For InSb (zinc blende), the aim is a mean nearest-neighbour distance of 2.6961 Å, within 0.0070 Å. The question is what share of Sb replaced by As gets there, and PET-OMat-S calculations in UPET answer it. Runs are possible at 0, 25, 50, 75 and 100 %, and at no other settings.

A first calculation is made at 50 %. It returns 2.7486 Å.

Too high, then. To learn which way the value moves, a second calculation at 25 % follows, and it yields 2.7772 Å.

Drawing a straight line through the last two results points to roughly 96 %. The closest setting on offer, 100 %, yields 2.6812 Å.

Since 50 % and 100 % bracket the target, 75 %, which lies between them, comes next. The result is 2.7165 Å.

The two neighbouring settings 75 % and 100 % straddle the target of 2.6961 Å, but neither result is close enough to count. The smaller miss belongs to 100 %, with 2.6812 Å. Joining the two results with a straight line puts the target at about 89 %.